Calculations with VASP, using r2SCAN, are performed candidate by candidate in order to find which of 12 point defects in crystals that contain barium has a change in volume per atom of 2.741 %, within 0.200 %. Previous calculations provide the distance to the site's neighbours for all of the candidates. These values are given below.

| candidate | crystal structure | defect | mean distance to neighbours (Å) |
|---|---|---|---|
| Ba6Ni5O15 | R32 | Pt-doped, cell of 26 atoms | 2.0268 |
| Ba2CuHgO4 | P4/mmm | Au-doped, cell of 32 atoms | 2.0397 |
| BaH2 | Pnma | Ca-doped, cell of 24 atoms | 2.6418 |
| Ba4Zr2HfTiO12 | I4mm | 4.17% N | 2.1359 |
| BaPtP | P2_13 | Rb-doped, cell of 24 atoms | 3.6836 |
| Ba3Ti2O7 | Fmm2 | H-doped, cell of 24 atoms | 2.1751 |
| BaFe2AsP | I4mm | Sr-doped, cell of 25 atoms | 3.6285 |
| BaPd2 | cubic Laves | Ag-doped, cell of 24 atoms | 2.8372 |
| Ba2MgReO6 | Fm-3m | 16.7% N | 2.0508 |
| Ba3LiN | P6_3/mmc | In-doped, cell of 30 atoms | 4.1007 |
| Ba2CaWO6 | I4/m | K-doped, cell of 30 atoms | 3.0242 |
| BaB6 | Pm-3m | Ca-doped, cell of 56 atoms | 3.1157 |

Which candidate to try is decided with reference to point defects in crystals that contain barium, for which earlier work shows that a larger distance to the site's neighbours is mostly accompanied by a smaller change in volume per atom.

The first candidate is Ag-doped BaPd2, whose change in volume per atom comes out at 0.897 %.

Being too low, the result points towards a smaller distance to the site's neighbours. The choice falls on H-doped Ba3Ti2O7 (2.1751 Å), which gives 0.091 %.

Contrary to the rule of thumb, H-doped Ba3Ti2O7 has moved away from the target, and so the distance to the site's neighbours cannot be the only factor. We carry on with the remaining candidates. As the result falls short of the target, the next candidate should have a smaller distance to the site's neighbours. Pt-doped Ba6Ni5O15, with 2.0268 Å, yields 2.624 %.

After three runs, Pt-doped Ba6Ni5O15 is found to meet the target of 2.741 %, with 2.624 %.